## Selection of a crystal by minimum direct gap from crystals of space group Cmc2_1

The search concerns 8 crystals of space group Cmc2_1, of which one with a minimum direct gap of 1.4 eV (within 0.2 eV) is wanted. Each minimum direct gap is calculated separately with HSE06@PBE in GPAW. All calculations were performed on structures relaxed with PBE+D3(BJ). Known values of the mean atomic mass are given for all candidates in the following table.

| candidate | mean atomic mass (u) |
|---|---|
| SnO | 67.35 |
| AlHO2 | 15.00 |
| HfGeTe4 | 126.92 |
| In2Te5 | 123.95 |
| SiP | 29.53 |
| H2O | 6.00 |
| AsH4F | 16.33 |
| BrF3 | 34.22 |

It is known from earlier results for crystals of space group Cmc2_1 that the minimum direct gap is mostly smaller when the mean atomic mass is higher. The search is directed accordingly.

For SnO, taken first, the minimum direct gap is found to be 2.3 eV.

The result exceeds the target, and a candidate with a higher mean atomic mass is therefore chosen, namely In2Te5 (123.95 u). It yields 1.3 eV.

With this result, the search is concluded. This crystal meets the target.